Using RPBE+D3 in GPAW, we go through 9 films with (11-20) faces one at a time, looking for an electron affinity of 4.159 eV within 0.080 eV. For the structures, we relied on a prior relaxation with PBEsol. Here is the band gap for each candidate, taken from earlier calculations.

| candidate | crystal structure | film | band gap (eV) |
|---|---|---|---|
| GaAlAs2(11-20) | R3m | 4.0 Å | 1.80 |
| GaInSbN(11-20) | P3m1 | 7.7 Å | 0.22 |
| AlAs(11-20) | wurtzite | 4.0 Å | 2.06 |
| GaInAsN(11-20) | P3m1 | 7.5 Å | 0.66 |
| SrCaF4(11-20) | R-3m | 5.9 Å | 5.12 |
| KSr2AsI2(11-20) | P-6m2 | 9.0 Å | 0.80 |
| GaIn2Sb3(11-20) | P3m1 | 6.8 Å | 0.17 |
| CdSiCS(11-20) | P3m1 | 10.0 Å | 0.91 |
| Ag2IBr(11-20) | R3m | 6.7 Å | 2.04 |

We can use a trend from earlier results. For films with (11-20) faces, the electron affinity is mostly smaller where the band gap is larger.

First up is AlAs(11-20), with an electron affinity of 3.584 eV.

Below the target, so we choose CdSiCS(11-20), whose band gap of 0.91 eV is smaller, and obtain 3.752 eV.

That is too low, so next we take a crystal with a smaller band gap: GaInSbN(11-20), whose band gap is 0.22 eV. It gives 4.069 eV.

Since the result is below the target, we pick GaIn2Sb3(11-20), with a smaller band gap of 0.17 eV. Result: 4.172 eV.

This is the crystal we were looking for, found after four runs.